The aim is to find the share of Ta replaced by V at which TaB2 (P6/mmm) has a Young's modulus of 598 GPa within 4 GPa, using PBEsol calculations in VASP. Runs are available only at 0, 33.3, 66.7 and 100 %.

At 0 %, the starting point, the result is 520 GPa. With the first run at an end of the range and its result too low, the remaining candidates lie on one side. 33.3 % is run next and gives 537 GPa.

The change was in the right direction but too small. Going further, to 66.7 %, gives 555 GPa. The step helped but did not suffice. At 100 %, further along, the result is 598 GPa. The value falls inside the tolerance, and the search ends here.